At which strain along [001] under uniaxial stress does the volume per atom of GaAlN2 (P4/mmm) come to 8.783 Å³, within 0.005 Å³? This is determined with PBEsol in VASP. Runs exist for -3, -2, -1 and 0 % and for no other setting.

The first run, at 0 %, gives 8.875 Å³.
The value so far is too high. Since stretching a crystal usually gives it more volume, the next setting is −2 %, which gives 8.810 Å³.
From a straight line through the last two results, the target lies at about −2.8 %. We run at −3 %, the nearest setting available, and obtain 8.783 Å³.
This is within tolerance of the target, and the search ends.